Out of 14 single layers, the aim was to find one with an electron affinity of 5.57 eV, allowing 0.08 eV. Candidates were calculated one after another with LDA in GPAW 26.7.0. All crystal structures had been relaxed beforehand with PBE.

Earlier calculations had given the band gap for every candidate. These values are collected in the following table.

| candidate | band gap (eV) |
|---|---|
| WMoO4 | 1.0 |
| GaSe | 1.7 |
| ZrS2 | 1.1 |
| CaBiS2F | 0.8 |
| Sb2Te3 | 0.7 |
| SiGeSn2Se2S6 | 0.5 |
| GaTe | 1.3 |
| GeO | 1.9 |
| Nb2WMoS8 | 0.0 |
| Bi6Te6Se2S | 0.8 |
| Bi2Sb2Se3S3 | 0.5 |
| GaS | 2.2 |
| NbReWS6 | 1.3 |
| BiSbBr6 | 2.5 |

For single layers, earlier results indicated that a larger band gap mostly went with a smaller electron affinity. We used this to choose among the candidates.

1. A first run was made for Nb2WMoS8, giving 6.12 eV.
2. Since the last result was too high, a candidate with a larger band gap was taken. For SiGeSn2Se2S6 (0.5 eV), 6.01 eV was obtained.
3. Treating the last two results as lying on a straight line suggested a band gap of about 2.5 eV, so BiSbBr6, with 2.5 eV, was calculated next, yielding 4.36 eV.
4. From the last two results, a linear estimate gave a band gap of about 1.0 eV. Of those not yet calculated, WMoO4 was nearest at 1.0 eV. It gave 6.01 eV.
5. The last value exceeded the target, so GaTe, with its larger band gap of 1.3 eV, was calculated next, giving 3.90 eV.
6. A straight line through the last two results put the target at a band gap of about 1.1 eV. Of the remaining candidates, ZrS2 came nearest, at 1.1 eV, and gave 5.55 eV.

The value was close enough to 5.57 eV, and the search stopped with this crystal.